Among 12 crystals of space group Pmmm, one with a maximum atomic spin moment of 1.2 μB within 0.2 μB is sought. Each candidate is calculated separately using PBE+U in VASP 6.6.1. Earlier calculations provide the volume per atom for all candidates, as listed below.

\begin{tabular}{lr}
\hline
candidate & volume per atom (Å³) \\
\hline
Ba2LaNi3O7 & 14.2 \\
Ba2YNi3O7 & 13.6 \\
Ba3SrV4O12 & 12.5 \\
LaGdCo10 & 14.2 \\
Sr2LaMn3O7 & 14.5 \\
Gd3Pd4As4 & 20.1 \\
Ba3CaV4O12 & 12.4 \\
Eu2Al5Ag5 & 20.5 \\
Sr2ScMn3O7 & 13.3 \\
SrCaNi2O4 & 13.1 \\
CsSc2VF10 & 15.2 \\
Ca2YMn3O7 & 13.4 \\
\hline
\end{tabular}

Earlier results for crystals of space group Pmmm show that those with a larger volume per atom mostly have a larger maximum atomic spin moment. This was used to guide the choice.

The first candidate is Sr2ScMn3O7, with a maximum atomic spin moment of 4.2 μB.

The value is above the target, and Ba3SrV4O12, with a smaller volume per atom of 12.5 Å³, is tried next. It gives 1.2 μB.

This is the crystal being searched for, and the search ends after two runs.